# Finding a target band gap among crystals of three elements

The question was which of 10 crystals of three elements comes to a band gap of 2.5 eV, within 0.1 eV. I calculated the band gap one candidate at a time with revPBE in SIESTA 5.4.2. The geometries come from an earlier relaxation with PBEsol, not from these calculations.

The mean atomic mass was known beforehand for all candidates, and I have listed it in the table below.

```
candidate	structure	mean atomic mass (u)
Hf3TiN2	Amm2	101.9
Ir4SiGe	P-6m2	144.9
Si2SnO6	C222	30.1
Si5GeN8	I-4	23.2
TiGe2O6	C2	32.1
NaBiS2	I4_1/amd	74.0
CoIrSi2	P2_1	76.8
TiV3O8	P2/m	27.4
LaH2F	P6/mmm	40.0
NbWC	Pmn2_1	96.3
```

Among crystals of three elements, a higher mean atomic mass has mostly gone with a smaller band gap in earlier results, which helped decide which candidate to try.

I started with Si5GeN8, whose band gap came out at 3.7 eV. Being too high, the result pointed to a crystal with a higher mean atomic mass. That was LaH2F, at 40.0 u, with a result of 2.5 eV. This is therefore the crystal the search was meant to find, reached after two runs.